### Hf3Se2S4 (C2/m): adjusting share of Hf replaced by Zr to reach a given lattice parameter c

This entry determines, by r2SCAN+D3(BJ) calculations in the unnamed code, the share of Hf replaced by Zr at which Hf3Se2S4 (C2/m) attains a lattice parameter c of 8.7446 Å within 0.0010 Å. The available settings are limited to 0, 33.3, 66.7 and 100 %. No other settings can be run.

Beginning with 66.7 %, I get 8.7613 Å. The value is above the target. A single run does not tell me the direction, so I try 33.3 % next and get 8.7493 Å.

The change was in the right direction but too small, so I take 0 % next and obtain 8.7440 Å. This meets the target of 8.7446 Å within the tolerance, so no further run is needed.